**TiSnPb2O6 (Fm-3m) and its mean nearest-neighbour distance: a scan of biaxial strain in the (001) plane**

The aim is to find the biaxial strain in the (001) plane at which the mean nearest-neighbour distance of TiSnPb2O6 (Fm-3m) reaches 2.1134 Å, to within 0.0020 Å. This is determined from calculations with PBEsol in Quantum ESPRESSO. Runs can be carried out at -2.25, -1.5, -0.75 and 0 %, and nowhere in between.

The search begins at 0 %, which gives 2.1343 Å. At this stage the result is too high. It is known that stretching a crystal usually moves its atoms apart, so the search moved to −0.75 %, which gave 2.1236 Å. On a linear estimate from the two latest runs, the target lies near −1.46 %. The nearest setting is −1.5 %, giving 2.1131 Å. The result is within the tolerance, and no further runs are needed.